Candidates come from a set of 14 films with (010) faces, and HSE06@PBE calculations in GPAW 26.7.0 give the ionisation energy of each in turn until one reaches 7.055 eV, within 0.200 eV. The crystal structures come from a prior relaxation with PBEsol. The following table lists the band gap for each candidate, taken from earlier calculations.

```
candidate        crystal structure    film  band gap (eV)
CsRbSiI5Br(010)               Imm2  11.9 Å            1.1
Cd3Se2S(010)                  Imm2  19.1 Å            1.9
HfGeO4(010)                 P2_1/m   3.9 Å            6.3
Al3InN4(010)                    Cm   6.4 Å            2.9
Mg2Be4P3N(010)                  Cm   3.5 Å            3.2
AlBN2(010)                      Cm   5.4 Å            3.3
Al2SiGeO7(010)                  Cm  11.8 Å            4.8
PdPtSe4(010)                P2_1/c   8.9 Å            0.9
Al2GaN3(010)                  Imm2   4.7 Å            2.7
YTlBr4(010)                   Cmmm  15.7 Å            4.0
SnSiO4(010)                     Pc  10.7 Å            4.5
ZrHfO4(010)                   Pmmn   3.6 Å            5.5
Rb4PdPtC4(010)                C2/m   8.0 Å            1.6
BiSbSe3(010)                    Cc  11.2 Å            1.5
```

The search draws on earlier results for films with (010) faces, which show that a larger band gap mostly comes with a higher ionisation energy.

1. First, we calculate Al2GaN3(010) and obtain 6.235 eV.
2. Since the value is too low, the next choice is AlBN2(010), with a larger band gap of 3.3 eV. The calculation returns 5.919 eV.
3. The result for AlBN2(010) moves away from the target, against the rule of thumb, so the band gap does not decide the outcome alone. The search continues. Since the value is too low, the next choice is SnSiO4(010), with a larger band gap of 4.5 eV. The calculation returns 9.312 eV.
4. Joining the last two results by a straight line gives a band gap of roughly 3.7 eV. We take YTlBr4(010) (4.0 eV), the nearest candidate left, and obtain 6.990 eV.

That identifies the crystal in question, which ends the search after four runs.